## A search over share of In replaced by Pb for the wanted volume per atom of In2Ru (P4/mmm)

Here is the question. At which share of In replaced by Pb does the volume per atom of In2Ru (P4/mmm) reach 22.50 Å³, within 0.20 Å³? We answer it with r2SCAN calculations in VASP. Nothing between the listed points is computed. The available settings are 0, 25, 50, 75 and 100 %.

First try: 100 %. That gives 24.27 Å³. With the extreme setting yielding an excessive value in the first run, the remaining candidates all lie on a single side. The subsequent calculation at 50 % returns 22.61 Å³. This meets the target 22.50 Å³ within the tolerance. No more runs are needed.